Identifying, among crystals that contain zinc, a crystal with a specified transverse speed of sound

To find a crystal with a transverse speed of sound of 3.50 km/s, within 0.05 km/s, among 10 crystals that contain zinc, the candidates are calculated successively with PBEsol in VASP. The following table lists the candidates together with their known mean atomic mass.

| candidate | mean atomic mass (u) |
|---|---|
| MgZn2HgS4 (P3m1) | 60.49 |
| Zn3BeS4 (P-43m) | 41.67 |
| Zn3CdSe4 (P-4m2) | 78.05 |
| Mg2ZnCdSe4 (P3m1) | 67.79 |
| MgHfZnSnO6 (R3) | 48.29 |
| MgZnCd2O4 (R3m) | 47.31 |
| Zn3CdO4 (I-42m) | 46.57 |
| Mg3ZnO4 (Cm) | 25.29 |
| CaZn3O4 (R-3m) | 37.53 |
| ZnSe (P6_3mc) | 72.18 |

Earlier results for crystals that contain zinc show that those with a higher mean atomic mass mostly have a lower transverse speed of sound, and this guides the choice of candidates.

For Zn3CdSe4, the first candidate, the calculation yields 2.11 km/s. Since the value falls short of the target, the next candidate should have a lower mean atomic mass. The choice falls on Zn3BeS4 (41.67 u), which gives 3.23 km/s. A straight line through the last two results places the target at a mean atomic mass of about 32.90 u. Of the remaining candidates, CaZn3O4 comes closest, with 37.53 u, and gives 3.15 km/s. Contrary to the rule of thumb, the calculation for CaZn3O4 moves the result away from the target, so factors other than the mean atomic mass must play a part. The search continues. Since the value falls short of the target, the next candidate should have a lower mean atomic mass. The choice falls on Mg3ZnO4 (25.29 u), which gives 3.50 km/s. With this value, the crystal meets the target of 3.50 km/s and the search is complete after four runs.